## Al2Ru (Fddd): adjusting the strain along [010] under uniaxial stress to match a given volume per atom

Let us find the strain along [010] under uniaxial stress at which Al2Ru (Fddd) reaches a volume per atom of 13.914 Å³, to within 0.020 Å³. We try settings one at a time, calculating each with the unnamed plane-wave code at the PBEsol level. Only the settings 0, +1.2, +2.4 and +3.6 % are open to us, so we work with these.

Our first try is at +3.6 %, and it comes out at 14.027 Å³.

The current value is too high, and stretching a crystal usually gives it more volume. Both together point to +1.2 % as the next setting. Running it gives 13.810 Å³.

A straight line through the last two runs reaches the target at about +2.4 %. The nearest available setting is +2.4 %, and it gives 13.919 Å³.

We are within the tolerance now, and the search stops.